# Which pressure puts the density of GaNiCuPd (F-43m) where we want it

At what pressure does GaNiCuPd (F-43m) reach a density of 9.68 g/cm³, to within 0.03 g/cm³? Calculations with CHGNet 0.3.0 in the chgnet package can settle this. The settings available are 0, 2.5, 5 and 10 GPa. No other values can be run.

Starting at 0 GPa, the run gives 9.51 g/cm³.
The value so far is too low. Since pressure raises the density, the next setting to try is 5 GPa, and that gives 9.80 g/cm³.
From the last two results, a straight line hits the target at roughly 2.9 GPa. The nearest setting, 2.5 GPa, gives 9.66 g/cm³.
That is within the tolerance, so the search stops here.